Calculations with PBE in VASP 6.6.1 are made, one candidate after another, to find which of 12 crystals that contain magnesium reaches a formation energy of -2.4750 eV/atom within 0.1000 eV/atom.

The table below gives, for each candidate, the mean nearest-neighbour distance obtained in earlier calculations.

\begin{tabular}{lr}
\hline
candidate & mean nearest-neighbour distance (Å) \\
\hline
Mg6Te2SeS3 (P3m1) & 2.56 \\
MgGeSbN (P3m1) & 2.15 \\
MgHgAsBr (P3m1) & 2.59 \\
MgZnGa4N4F4 (F-43m) & 2.00 \\
MgTaNbO6 (P4\_2nm) & 2.00 \\
Mg2Ti3O8 (P6\_3mc) & 1.96 \\
MgCu2 (I4/mmm) & 2.59 \\
Mg2Cd2Te3Se (R3m) & 2.75 \\
MgSn4Te2Se3 (Cm) & 2.89 \\
Li2LuMg (Heusler) & 3.05 \\
MgTiO3 (cubic perovskite) & 2.08 \\
MgMn2Te3 (P-3m1) & 2.91 \\
\hline
\end{tabular}

Earlier results for crystals that contain magnesium show that those with a larger mean nearest-neighbour distance mostly have a higher formation energy. This guides the choice of candidates. Starting with MgTaNbO6, one obtains a formation energy of -2.8147 eV/atom. As the result falls short of the target, the next candidate should have a larger mean nearest-neighbour distance. MgGeSbN, with 2.15 Å, gives -0.1202 eV/atom. Since the value is too high, MgTiO3 is calculated next, its mean nearest-neighbour distance (2.08 Å) being smaller. The result is -2.5239 eV/atom. This crystal is the one sought, and the search concludes after three runs.